The question is at which pressure the mean nearest-neighbour distance of NbMoN2 (P-3m1) equals 2.18 Å, to within 0.01 Å. It is answered by PET-OMAD-S calculations carried out in UPET 0.3.1. Runs are available only at the following settings: 0, 5, 10 and 15 GPa.

The initial calculation at 10 GPa yields 2.15 Å.

Because pressure usually brings the atoms closer together, and the value obtained so far is too low, the search moves to 0 GPa. This run gives 2.18 Å.

This value lies within the tolerance around the target of 2.18 Å, so the search stops here.